# Determination of the share of Al replaced by Ga at which LiAlO2 (R3m) reaches a specified lattice parameter c

This entry records the search for the share of Al replaced by Ga at which the lattice parameter c of LiAlO2 (R3m) reaches 15.24 Å, within 0.01 Å. Each run is an r2SCAN calculation performed in the unnamed code. Calculations are available only at the following settings: 0, 33.3, 66.7 and 100 %.

The initial setting is 33.3 %, and the corresponding result is 15.34 Å. The result lies above the target. To establish the direction of the trend, a second run is performed at 100 %, with the result 15.50 Å.

As the last step increased the distance from the target, the direction is reversed and a run at 0 % follows. It yields 15.24 Å. This lies within the tolerance around the target of 15.24 Å, and the search ends after three runs.